## The maximum zone-centre phonon frequency without LO shift of RuO2 (rutile) as a function of strain along [001] under uniaxial stress

For RuO2 (rutile), which strain along [001] under uniaxial stress brings the maximum zone-centre phonon frequency without LO shift to 529.86 cm⁻¹, give or take 0.50 cm⁻¹? We find out by running GFN1-xTB in tblite. Only the settings -1, -0.5, 0, +0.5 and +1 % can actually be computed here.

Our first calculation is at 0 %, and it gives 532.33 cm⁻¹.

The value is too high, and one run alone does not show the direction, so we add a run at +1 %. Result: 537.43 cm⁻¹.

Drawing a straight line through the last two results, we expect the target at about −0.48 %. At −0.5 %, the nearest setting we can use, the result is 529.79 cm⁻¹.

This is within the tolerance, and no further runs are needed.